### A screen of films that contain aluminium for a chosen band gap

This search covered 12 films that contain aluminium and sought a band gap of 1.245 eV, within 0.200 eV. Each candidate was calculated individually with r2SCAN+D3(BJ)-ATM using the unnamed plane-wave code. The following table lists the candidates together with their mean nearest-neighbour distance, taken from earlier calculations.

| candidate | crystal structure | film | mean nearest-neighbour distance (Å) |
|---|---|---|---|
| K2NaAlF6(110) | Fm-3m | 5.7 Å | 1.9996 |
| Al2O3(100) | C2/m | 11.6 Å | 1.7806 |
| Sc3AlN4(11-20) | R-3m | 7.7 Å | 2.0696 |
| HfAl(11-20) | WC type | 10.7 Å | 2.8459 |
| AlCuSe2(110) | I-42d | 10.0 Å | 2.3565 |
| TiAl2Ag(110) | P4/mmm | 10.2 Å | 2.7648 |
| AlInSbAs(11-20) | P3m1 | 6.6 Å | 2.5345 |
| LaAlO3(11-20) | R-3c | 10.7 Å | 1.9680 |
| AlGa3As2P2(010) | Cm | 3.9 Å | 2.3164 |
| AlGa2As3(100) | Imm2 | 8.0 Å | 2.4266 |
| MgAl2In3(10-10) | – | 10 Å, Al at the surface | 2.7944 |
| Al6As5P(10-10) | P31m | 18.1 Å | 2.4051 |

The selection relied on a trend observed earlier for films that contain aluminium: where the mean nearest-neighbour distance was larger, the band gap was mostly smaller.

The calculation for K2NaAlF6(110), the first candidate, yielded 6.335 eV.

As the result was too high, HfAl(11-20) followed, with a larger mean nearest-neighbour distance of 2.8459 Å. It gave 0.000 eV.

The last two results, joined by a straight line, pointed to a mean nearest-neighbour distance of about 2.6796 Å. Among those left, TiAl2Ag(110) was closest at 2.7648 Å, and it gave 0.000 eV.

To raise the result, we selected AlInSbAs(11-20), whose mean nearest-neighbour distance of 2.5345 Å was smaller, and obtained 1.046 eV.

This crystal was accordingly the one sought, and no further candidates were examined after four runs.